The goal is an effective hole mass of 0.67 mₑ, within 0.04 mₑ, and the candidates are 11 crystals that contain scandium. Calculations with optB88-vdW in SIESTA 5.4.2 are done for one candidate at a time. Structural relaxation was done in advance with PBE, and these calculations start from the relaxed structures.

For each candidate, the band gap has been calculated before. These values are collected in the table below.

| candidate | band gap (eV) |
|---|---|
| ScIn5N6 (Pmm2) | 0.310 |
| Sc2AsPO8 (I-4m2) | 3.658 |
| La2ScAlO6 (P4/mmm) | 2.990 |
| ScAlGa2N4 (R3m) | 1.225 |
| Rb2ScAgBr6 (Fm-3m) | 2.815 |
| Sc4InN5 (C2/m) | 0.779 |
| Sc4In3N7 (C2/m) | 1.413 |
| LuScO3 (P-3m1) | 3.538 |
| YScGa2N4 (R3m) | 0.721 |
| Y2ScInN4 (Cm) | 0.986 |
| LaLuSc2Al4O12 (C2/m) | 3.660 |

Earlier results for crystals that contain scandium show that those with a larger band gap mostly have a larger effective hole mass. This guides the choice of candidates. A first calculation for LuScO3 gives an effective hole mass of 0.88 mₑ. This is too high, so the next candidate has a smaller band gap: La2ScAlO6, whose band gap is 2.990 eV. It gives 0.78 mₑ. That is too high. A candidate with a smaller band gap is needed, so Rb2ScAgBr6 (2.815 eV) comes next and gives 0.68 mₑ. The result lies within the tolerance, which makes this the crystal the search set out to find.